To find out which pressure gives SrCaZrHfO6 (F-43m) a density of 6.06 g/cm³, within 0.02 g/cm³, we carry out a series of PBEsol calculations in VASP. Calculations are available only at the following settings: 0, 3, 6 and 12 GPa.

At 0 GPa, the first run gives 5.95 g/cm³.

With the result too low, we can rely on a simple physical fact: pressure raises the density. The setting that this suggests next is 6 GPa, and it gives 6.15 g/cm³.

The last two runs, joined by a straight line, suggest about 3.3 GPa. We therefore try 3 GPa, the nearest available setting, which gives 6.05 g/cm³.

That is close enough to the target of 6.06 g/cm³, and the search stops.